The aim here is to find at which biaxial strain in the (0001) plane the volume per atom of Nb3Al2Mo3 (R32) comes to 16.048 Å³, within 0.030 Å³. I answer this with PBEsol calculations in Quantum ESPRESSO 7.5. Calculations can be carried out only at the following settings: -2, -1, 0, +1 and +2 %.

The initial calculation at +2 % resulted in 16.199 Å³.
Given that stretching a crystal usually gives it more volume, and that the value so far was too high, the appropriate next setting was +1 %. At this setting I found 16.034 Å³.
This lies within the tolerance around the target of 16.048 Å³, so I ended the search after two runs.
Between the computed settings, 16.048 Å³ would be reached exactly at approximately +1.08 %.